We sought the biaxial strain in the (001) plane at which VIn2PO8 (Amm2) had a minimum direct gap of 2.62 eV, within 0.02 eV, and answered the question with PBEsol in VASP 6.6.1. Only the settings 0, +1.2, +2.4 and +3.6 % were open to calculation.

The search began at 0 %, where the value came out at 2.96 eV. The first run used the extreme setting at one end of the available range, and its value was already too high. Only settings on one side of it could therefore bring the value down, and the next run used +1.2 %, which gave 2.88 eV. Moving further in the same direction, to +2.4 %, gave 2.75 eV, since the last step had not gone far enough. By a linear estimate through the last two points, the target lay at about +3.6 %. At +3.6 %, the nearest setting that could be used, the result was 2.63 eV. It fell within the tolerance, so the search stopped at this point.